For AlP (NiAs type), the aim is a density of states near the Fermi level of 0.180 states/eV per atom, within 0.003 states/eV per atom, by adjusting the share of Al replaced by In. Each run is calculated with HSE06 in VASP 6.6.1. The calculations start from structures relaxed earlier with r2SCAN. No settings other than 0, 12.5, 62.5, 75 and 100 % were accessible to the calculations.

The initial run at 12.5 % yields 0.141 states/eV per atom. This is too low, and a single run does not show which way to go, so a second run is made at 62.5 %. It gives 0.170 states/eV per atom. Drawn through the last two runs, a straight line meets the target at about 80 %. The next run is at 75 %, the nearest setting, and gives 0.185 states/eV per atom. The target of 0.180 states/eV per atom lies between the results for the neighbouring settings 62.5 % and 75 %, yet neither comes within the tolerance. The closer is 75 %, with 0.185 states/eV per atom, and a straight line between the two results reaches the target at about 71 %.